# A scan over the biaxial strain in the (100) plane to reach a wanted mean nearest-neighbour distance for HfTi2CN2 (Immm)

For HfTi2CN2 (Immm), we look for the biaxial strain in the (100) plane at which the mean nearest-neighbour distance comes to 2.1739 Å within 0.0007 Å. All runs use PET-OMat-S and are done in UPET. Runs can be done at -2.4, -1.6, -0.8 and 0 %, but not at any setting in between or beyond.

The search begins at 0 %, with a result of 2.1773 Å. The current result is too high. Given that stretching a crystal usually moves its atoms apart, the setting -0.8 % is the sensible next step, and it yields 2.1738 Å. That is close enough to the target of 2.1739 Å, so the search ends after two runs.